Target: mean nearest-neighbour distance of Al2GaInN4 (P4/mmm) equal to 2.031 Å, tolerance 0.001 Å. Variable: pressure. Method: PBEsol. Program: Quantum ESPRESSO. Runs are available only at the following settings: 0, 2, 4 and 8 GPa.

The initial calculation at 2 GPa yields 2.036 Å. Because pressure usually brings the atoms closer together, and the value obtained so far is too high, the search moves to 4 GPa. This run gives 2.031 Å. This is within the tolerance, and the search ends.